The question here is at which strain along [001] under uniaxial stress the volume per atom of Nb3Au2 (I4/mmm) reaches 17.22 Å³, within 0.02 Å³. We answer it with calculations using PBEsol in GPAW 26.7.0. Calculations are available only at the following settings: -3, -1.5, 0, +1.5 and +3 %.

Starting at 0 %, we obtain 17.30 Å³. The value so far is too high. Since stretching a crystal usually gives it more volume, the next run moves to -3 %, which gives 17.13 Å³. A straight line through the last two runs reaches the target at about -1.4 %. The nearest setting available is -1.5 %, which gives 17.21 Å³. Since this is within the tolerance, the search is complete.